# Locating the biaxial strain in the (0001) plane at which Li2TaNbO6 (R-3) reached the desired minimum direct gap

We sought the biaxial strain in the (0001) plane at which Li2TaNbO6 (R-3) had a minimum direct gap of 2.899 eV, within 0.007 eV, and answered the question with PBE in VASP. Calculations could be performed at -1, 0, +1 and +2 %, and at these settings alone.

The first run, at -1 %, gave 2.995 eV.

The first run used the extreme setting at one end of the available range, and its value was already too high. Only settings on one side of it could therefore bring the value down, and the next run used 0 %, which gave 2.947 eV.

A straight line through the two most recent runs met the target at roughly +1.0 %. Since +1 % was the nearest available setting, it was taken next. It gave 2.901 eV.

This result met the target of 2.899 eV within the tolerance, which ended the search after three runs.